Among 11 crystals that contain antimony, a crystal with a minimum direct gap of 0.89 eV is sought, within a tolerance of 0.07 eV. Each candidate is calculated in turn, with WC in GPAW. The crystal structures were relaxed beforehand with r2SCAN. The mean atomic mass of each candidate, known beforehand, is given in the table below.

| candidate | structure | mean atomic mass (u) |
|---|---|---|
| Al2GaInSb4 | P-4m2 | 90.69 |
| AlB2SbP2 | P3m1 | 38.72 |
| AlGaInSb3 | Cm | 96.13 |
| InAlSb2 | P3m1 | 96.33 |
| BiSbO4 | Cmmm | 65.79 |
| Ga2SbP | P-4m2 | 73.05 |
| Al4SbP3 | Cm | 40.33 |
| AlGaSbAs | R3m | 73.35 |
| TaSbO5 | Pmc2_1 | 54.67 |
| AlIn2SbP2 | Imm2 | 73.39 |
| TaBi2SbO8 | P2/c | 70.72 |

In earlier work on crystals that contain antimony, crystals with a higher mean atomic mass have mostly shown a smaller minimum direct gap. The next candidate is chosen with this in mind.

1. Starting with Al2GaInSb4, the result was 0.40 eV.
2. The value lies below the target. The next calculation was for AlIn2SbP2, which has a lower mean atomic mass (73.39 u), and the result was 0.23 eV.
3. For AlIn2SbP2, the result moved in the wrong direction. This shows that the mean atomic mass is not all that matters. The search continues with the remaining candidates. As the value is too low, the search moved to a lower mean atomic mass, choosing TaSbO5 (54.67 u). The calculation gave 0.92 eV.

The result matches the target of 0.89 eV, so this is the crystal that was looked for. The search took three runs.